## Screening crystals of three elements for a target density

We want to find, among 15 crystals of three elements, one whose density is 13.918 g/cm³ to within 0.400 g/cm³. Each candidate is calculated in turn with PBEsol in VASP.

Below, each candidate is shown with its mean atomic mass, known beforehand.

| candidate | mean atomic mass (u) |
|---|---|
| Cd3SnSe4 (Cmmm) | 96.5 |
| Zr10CrSb5 (I422) | 98.3 |
| LiSbO3 (R-3) | 35.3 |
| NbMoC (P4/nmm) | 67.0 |
| Ti2Al5W (P4/mmm) | 51.8 |
| Zr6ZnPt (Pm-3) | 101.0 |
| Al2Ni5Pt (I4/mmm) | 67.8 |
| Ga4BiSb3 (Pmm2) | 106.6 |
| Zr2TaC (P6_3/mmc) | 93.9 |
| CuAu2Sn (Heusler) | 144.0 |
| MgZn3S4 (Pm) | 43.6 |
| ZrGeSb (P4/nmm) | 95.2 |
| NaLiO2 (Cmcm) | 15.5 |
| Ca2LiAl (Heusler) | 28.5 |
| CoPtSi (P6_3/mmc) | 94.0 |

Since earlier results for crystals of three elements show that those with a higher mean atomic mass mostly have a higher density, we let the mean atomic mass guide which candidate comes next. Starting with Al2Ni5Pt, the density is 9.697 g/cm³. Below target. A candidate with a higher mean atomic mass is taken: Ga4BiSb3, mean atomic mass = 106.6 u, giving 6.044 g/cm³. With Ga4BiSb3 the value moved the wrong way, so factors other than the mean atomic mass must play a part. The search goes on. Because the result is too low, we choose CuAu2Sn next, whose mean atomic mass of 144.0 u is higher. Its value is 13.845 g/cm³. This crystal therefore fulfils the search, which ends after three runs.